Searching crystals that contain rubidium for a chosen band gap

The task is to find which of 9 crystals that contain rubidium has a band gap of 4.2 eV, within 0.3 eV. We shall calculate the band gap with PBE0 in VASP, taking one candidate after another. A separate method, PBEsol, was used to relax the crystal structures before these calculations were run. The following table gives the mean atomic mass of each candidate. These values are already known.

```
candidate,mean atomic mass (u)
CsRbGe2Cl6 (Pm),57.63
CsRbHfF6 (P3m1),56.76
RbNa2BiI6 (Fm-3m),110.18
RbKAl2F8 (Cmmm),27.54
Rb2Pb2IBr2Cl3 (Pmm2),97.84
CsRbPb2I6 (P4/mmm),139.42
Rb2FeO4 (Cmcm),41.54
RbGeI2Br (Cm),98.36
CsRbNaScF6 (F-43m),40.03
```

We can use earlier results for crystals that contain rubidium here: those with a higher mean atomic mass mostly have a smaller band gap, so this guides the choice. Our first calculation is for CsRbPb2I6, and it gives 2.6 eV. That is too low, so we pick a crystal with a lower mean atomic mass: RbNa2BiI6, whose mean atomic mass is 110.18 u. It gives 4.0 eV. This is close enough, so this crystal is our answer after two runs.